The Debye temperature across crystals that contain gallium and a match to the target

To find which of 11 crystals that contain gallium has a Debye temperature within 10.00 K of 244.74 K, I calculated the candidates in turn with MACE-MPA-0, using MACE.

The table below gives the mean atomic mass of each candidate, known before the search.

```
candidate          mean atomic mass (u)
Ga4BSb2As3 (R3m)                   75.8
Ba3Ga2O6 (I4/mmm)                  58.9
AlGa3InSb5 (Imm2)                  96.0
GaInSbP (Pmm2)                     84.3
Al3GaIn2N6 (P1)                    38.7
LuGaIn2O6 (P-6m2)                  57.0
LaScAlGaO6 (R3)                    37.7
AlGa3Sb2N2 (Cm)                    63.5
GaIn3SbP3 (R3m)                    78.6
GaInAsN (Pc)                       68.4
NaGaSi (P4/nmm)                    40.3
```

For crystals that contain gallium, previous results suggest that a higher mean atomic mass tends to mean a lower Debye temperature, and I picked candidates accordingly.

The first crystal I calculated was NaGaSi, which gave 278.92 K.

That was too high. I tried LuGaIn2O6 next, with a mean atomic mass of 57.0 u, which is higher, and found 394.86 K.

With LuGaIn2O6 I ended up further from the target, which the rule of thumb didn't predict. Other factors besides mean atomic mass must matter. I kept going. Since the result is too high, the next candidate has a higher mean atomic mass. GaIn3SbP3 (78.6 u) gives 257.94 K.

Following a straight line through the last two results, the target lies at a mean atomic mass of about 80.7 u. The nearest crystal left is GaInSbP (84.3 u), and its result was 239.04 K.

That makes this the crystal I was after, matching 244.74 K closely enough.